For Na2CrO4 (Cmcm), the share of Na replaced by Li giving a lattice parameter b of 9.11 Å, within 0.03 Å, is located through PBEsol calculations in VASP. Only the following settings are available for runs: 0, 25, 50, 75 and 100 %.

A first calculation at 0 % yields 9.22 Å. The first run already used a setting at the end of the range, and its value came out too high. That leaves only the settings on one side of it, so the next run uses 50 %. It gives 9.03 Å. From a straight line through the last two points, the target lies near 29 %. At 25 %, the nearest setting, the result is 9.10 Å. The result lies within the tolerance, and no further runs are needed.